### Selecting from crystals that contain copper by maximum zone-centre phonon frequency without LO shift

Which of 12 crystals that contain copper has a maximum zone-centre phonon frequency without LO shift of 169 cm⁻¹, within 20 cm⁻¹? To answer this, we calculate the maximum zone-centre phonon frequency without LO shift with revPBE in SIESTA 5.4.2, one candidate at a time. The table below lists the volume per atom of each candidate, taken from earlier calculations.

```json
[
  {"candidate": "AlCu", "structure": "CsCl type", "volume per atom (Å³)": 13.76},
  {"candidate": "Cu2TeSe", "structure": "P-6m2", "volume per atom (Å³)": 20.08},
  {"candidate": "TiAlCoCu", "structure": "Pmmm", "volume per atom (Å³)": 13.44},
  {"candidate": "CuRhO2", "structure": "I4_1/amd", "volume per atom (Å³)": 11.07},
  {"candidate": "Al2Cu", "structure": "CdI2 type", "volume per atom (Å³)": 14.92},
  {"candidate": "ZrZnCu2S4", "structure": "I-4", "volume per atom (Å³)": 21.16},
  {"candidate": "Al2Cu", "structure": "P-3m1", "volume per atom (Å³)": 14.93},
  {"candidate": "Cu2ZnSnS4", "structure": "I-4", "volume per atom (Å³)": 21.43},
  {"candidate": "CoCu2", "structure": "P-3m1", "volume per atom (Å³)": 11.91},
  {"candidate": "ScAlCu2O4", "structure": "P-3m1", "volume per atom (Å³)": 11.90},
  {"candidate": "Cu2O", "structure": "Pn-3m", "volume per atom (Å³)": 13.73},
  {"candidate": "CuPdSn8", "structure": "C222", "volume per atom (Å³)": 25.77}
]
```

Among crystals that contain copper, earlier results show a general pattern: where the volume per atom is larger, the maximum zone-centre phonon frequency without LO shift is mostly lower. This helps guide the search.

Our first choice is CoCu2, and its maximum zone-centre phonon frequency without LO shift turns out to be 222 cm⁻¹. Too high. TiAlCoCu, with a larger volume per atom of 13.44 Å³, comes next. It yields 340 cm⁻¹. With TiAlCoCu, the value moved away from the target rather than towards it. The volume per atom alone does not decide the outcome, so the search goes on. With the result too high, a candidate with a larger volume per atom is selected, namely ZrZnCu2S4 at 21.16 Å³. It yields 350 cm⁻¹. The rule of thumb does not hold for ZrZnCu2S4, whose result lies further from the target. Clearly more than the volume per atom counts here, and we continue. To bring the value down, CuPdSn8 was calculated next, its volume per atom being 25.77 Å³ and thus larger. The result was 156 cm⁻¹. That is close enough to 169 cm⁻¹, and the search ends with this crystal.